The task in this entry is to find, among 11 crystals of space group Amm2, one whose band gap is 2.768 eV within 0.100 eV. Each candidate is calculated separately with rev-vdW-DF2 in CP2K. I list the mean nearest-neighbour distance of each candidate as found in earlier calculations.

| candidate | mean nearest-neighbour distance (Å) |
|---|---|
| Ca2GaSn | 3.018 |
| SrTiO3 | 2.071 |
| HfRh3Ir3As4 | 2.476 |
| Zr3SnO8 | 2.063 |
| HgPI2N | 2.253 |
| AlBN2 | 1.558 |
| HgAsI2N | 2.309 |
| Zr2Ru3MoSi3 | 2.535 |
| HgSbI2N | 2.404 |
| GePb4C3 | 2.415 |
| Ba8Bi2AsP | 3.452 |

Earlier results for crystals of space group Amm2 show that those with a larger mean nearest-neighbour distance mostly have a smaller band gap, and I use this to guide the choice.

For SrTiO3, the first candidate, the result is 1.909 eV. To bring the value up I take AlBN2, whose mean nearest-neighbour distance of 1.558 Å is smaller. It yields 3.052 eV. That is too high, so I turn to a crystal with a larger mean nearest-neighbour distance: Zr3SnO8, whose mean nearest-neighbour distance is 2.063 Å. It gives 2.746 eV. This crystal meets the target of 2.768 eV, so the search ends here.